# Finding the biaxial strain in the (0001) plane that gives InBSbP (R3m) a set mean nearest-neighbour distance

At which biaxial strain in the (0001) plane would the mean nearest-neighbour distance of InBSbP (R3m) come to 2.227 Å, within 0.002 Å? We answered this with vdW-DF-C09 runs in SIESTA. Only the settings -1.5, 0, +1.5 and +3 % were accessible to the calculations.

We started at 0 %, which gave 2.213 Å.

+1.5 % came next and gave 2.226 Å. It was chosen because the value had been too low and stretching a crystal usually moves its atoms apart. The value was within the tolerance, which ended the search.